Which biaxial strain in the (0001) plane puts the volume per atom of Mo2Te3Se (P3m1) at 24.45 Å³, within 0.04 Å³? Calculations with rev-vdW-DF2 in Quantum ESPRESSO settle it. Runs are only available at -1, -0.5, 0, +0.5 and +1 %.

A first run at 0 % gives 24.27 Å³. So far the result is too low. Because stretching a crystal usually gives it more volume, the setting moves to +1 %, which gives 24.63 Å³. A linear estimate from the last two runs points to about +0.50 %, so I ran the nearest setting, +0.5 %: 24.45 Å³. That meets the target of 24.45 Å³ within the tolerance, so no further runs are needed.

For reference, here are all the runs in the order they were made.

| strain (%) | volume per atom (Å³) |
|---|---|
| 0 | 24.27 |
| 1 | 24.63 |
| 0.5 | 24.45 |